## Search among crystals that contain palladium for a crystal with the wanted electron–phonon coupling constant

We are looking for a crystal with an electron–phonon coupling constant of 0.155, give or take 0.020, among 11 crystals that contain palladium. Each candidate is calculated in turn with r2SCAN, using the unnamed code. For each candidate, the Fermi velocity from previous calculations is listed below.

\begin{tabular}{lrr}
\hline
candidate & structure & mean Fermi velocity (×10⁵ m/s) \\
\hline
CaPd & CsCl type & 7.054 \\
PdTeSe & P3m1 & 5.815 \\
Ag3Pd & I4/mmm & 11.080 \\
LaPd3 & Cu3Au type & 7.879 \\
AuPdSn2 & P-3m1 & 10.187 \\
In2Pd & P4/mmm & 10.318 \\
AgPd & WC type & 6.894 \\
Ag3Pd & Cu3Au type & 9.818 \\
LiPd & CsCl type & 8.300 \\
PdPt2 & I4/mmm & 3.436 \\
Cu3Pd & I4/mmm & 8.347 \\
\hline
\end{tabular}

The choice is steered by earlier results for crystals that contain palladium, in which Fermi velocity and electron–phonon coupling constant mostly move in opposite directions, a higher Fermi velocity going with a smaller electron–phonon coupling constant.

The calculation for PdPt2, the first candidate, gives 0.512. As the result is above the target, the next candidate should have a higher Fermi velocity. LaPd3, at 7.879 ×10⁵ m/s, comes out at 0.123. By a linear estimate the target sits at a Fermi velocity of about 7.514 ×10⁵ m/s, so the next candidate is CaPd, with 7.054 ×10⁵ m/s, the nearest of those left. Result: 0.138. This crystal meets the target of 0.155, so no further candidates need checking.